## Lattice parameter a of YScGaN3 (Imm2) as a function of pressure

We determine, with LAK in VASP, the pressure at which YScGaN3 (Imm2) attains a lattice parameter a of 3.1830 Å to within 0.0020 Å. The accessible settings are restricted to 0, 2.5, 5, 7.5 and 10 GPa.

We begin at 0 GPa and obtain 3.2308 Å. The result so far is too high. Given that pressure usually shortens the lattice parameters, 2.5 GPa is run next and yields 3.2168 Å. From a straight line through the last two points, the target lies near 8.5 GPa. The run at 7.5 GPa, closest to it, yields 3.1923 Å. A straight line through the last two runs reaches the target at about 9.4 GPa. The nearest available setting, 10 GPa, gives 3.1816 Å. This is within tolerance, and the search ends.